This part looks for the shear strain between [110] and [001] that gives SrTiO3 (cubic perovskite) a band gap of 1.687 eV, within 0.005 eV. All runs use LDA in FLEUR. Before these calculations, all structures were relaxed with r2SCAN. We can only run the calculation at 0, +1.12, +2.25 and +3.38 %.

The first run, at 0 %, gives 1.774 eV. A first run at the outermost setting gave a value that was too high. The only way to go from there is toward the other end, so we tried +1.12 % next and got 1.746 eV.

Drawing a straight line through the last two results puts the target at about +3.5 %. We run at +3.38 %, the closest setting available, and get 1.684 eV. That falls within the tolerance, which finishes the search after three runs.